The task is to locate the strain along [0001] under uniaxial stress at which LuSc2AlO6 (P-6m2) reaches a volume per atom of 12.00 Å³, with a tolerance of 0.02 Å³. Calculations were done with PBEsol in VASP 6.6.1. Only the following settings can be checked: -3, -1.5, 0, +1.5 and +3 %.

The first run, at 0 %, gives 11.90 Å³.

Current result: too low. It is known that stretching a crystal usually gives it more volume. That points to +1.5 %, which gives 11.99 Å³. The result meets the target (12.00 Å³) within tolerance. Search complete.